**Screening crystals of space group P-3m1 for a chosen formation energy**

We search 9 crystals of space group P-3m1 for one with a formation energy of -0.3167 eV/atom, within 0.0700 eV/atom. Each candidate is calculated separately with PBE in the unnamed code. The mean atomic mass of each candidate is already known:

```
candidate   mean atomic mass (u)
HfMoN2                     75.61
V2Au4O7                    77.06
PdPtSn2                   134.73
TiMoN2                     42.96
Ba2SrTi3O9                 43.32
Cs4PtIrF12                 63.72
ZrMoN2                     53.80
ZnSnPb4Te6                148.21
Cs4PtRuF12                 58.65
```

In crystals of space group P-3m1, a higher formation energy mostly goes with a higher mean atomic mass, according to earlier results. This guides the search.

First candidate: TiMoN2, with -0.9198 eV/atom. Below target. Cs4PtIrF12 has a higher mean atomic mass, 63.72 u, and gives -2.1937 eV/atom. This breaks the rule of thumb: Cs4PtIrF12 lands further from the target. The mean atomic mass is only a rough guide. The search goes on. Since the result is too low, the next candidate has a higher mean atomic mass: PdPtSn2, at 134.73 u, giving -0.5420 eV/atom. A straight line through the last two results puts the target at a mean atomic mass of about 144.42 u. Of the remaining crystals, ZnSnPb4Te6 comes nearest (148.21 u). It gives -0.3282 eV/atom. This is the crystal we wanted. We stop here.